For SiO2 (P6_3/mmc), find the strain along [1-100] under uniaxial stress that gives a minimum direct gap of 5.458 eV, to within 0.004 eV. You compute each setting with PBEsol in VASP 6.6.1. Only the settings -3, -2, -1 and 0 % are available for runs.

At 0 %, the first calculation yields 5.471 eV.

The first value is too high, and the setting behind it already lies at the edge of the range. The remaining candidates all lie on one side, and −1 % comes next. It yields 5.461 eV.

This lies within the tolerance, so the search stops.